The biaxial strain in the (0001) plane is sought at which MgZnO2 (R3m) has a maximum zone-centre phonon frequency without LO shift of 546.42 cm⁻¹ within 1.00 cm⁻¹. Each run is an r2SCAN calculation in the unnamed code. Settings other than -1.2, 0, +1.2 and +2.4 % are not available.

A first run at 0 % yields 555.06 cm⁻¹.

Too high, with no direction known from one run. A second run at +2.4 % gives 539.51 cm⁻¹.

By a straight line through the last two results, the target lies at about +1.3 %. Run at the nearest setting, +1.2 %: 546.65 cm⁻¹.

The result is within the tolerance, so the search stops here, after three runs.